At what pressure does the volume per atom of ZrTiS4 (P-4m2) reach 16.969 Å³, to within 0.090 Å³? We answer this with LDA calculations in CP2K 2026.2. Calculations are available only at 0, 4, 8, 12 and 16 GPa, so the answer has to be one of these settings.

The first run, at 0 GPa, gives 18.370 Å³. At present the result is too high. We know that pressure lowers the volume per atom, and this points towards 4 GPa. That setting gives 17.748 Å³. Drawing a straight line through the last two results, we expect the target near 9.0 GPa. We therefore run at 8 GPa, the closest available setting, and obtain 17.215 Å³. Moving in the same direction again, to 16 GPa, gives 16.361 Å³. A straight line through the last two runs reaches the target at about 10.3 GPa. The nearest available setting is 12 GPa, which gives 16.762 Å³. Here the search finds no suitable setting. 16.969 Å³ falls between the results of 8 GPa and 12 GPa, two neighbouring settings, and both lie outside the tolerance. The closest result is that of 12 GPa, namely 16.762 Å³, and a linear interpolation suggests 10.2 GPa.